Which of 11 crystals of space group P3m1 comes to a density of 10.522 g/cm³, within 0.300 g/cm³, was determined through successive SevenNet-0 calculations in SevenNet, one candidate per run. The mean atomic mass of each candidate is already known and is listed in the following table.

| candidate | mean atomic mass (u) |
|---|---|
| Al3BN4 | 18.47 |
| TaNbN | 95.95 |
| Al3Sb2P | 59.24 |
| LiScS2 | 29.00 |
| Ge7Sn | 78.39 |
| Si3Sn | 50.74 |
| TiWC | 81.24 |
| Ti2Cr2SiC3 | 32.98 |
| YAlN2 | 35.98 |
| Co3Ni2Pd5 | 82.63 |
| Al4InBN6 | 26.47 |

Among crystals of space group P3m1, a higher mean atomic mass has in earlier results mostly gone with a higher density, which served as a guide in choosing the next candidate.

1. Starting with Al3BN4, the calculation gives a density of 3.224 g/cm³.
2. Too low a value calls for a higher mean atomic mass, so Ge7Sn, with 78.39 u, follows and gives 5.134 g/cm³.
3. The result lies below the target, and the search moves to a higher mean atomic mass. For TaNbN (95.95 u) the calculation yields 11.594 g/cm³.
4. This is too high, so a crystal with a lower mean atomic mass is taken next: Co3Ni2Pd5, with a mean atomic mass of 82.63 u. It gives 10.228 g/cm³.

Its result meets the target of 10.522 g/cm³ within the tolerance, which identifies it as the crystal sought.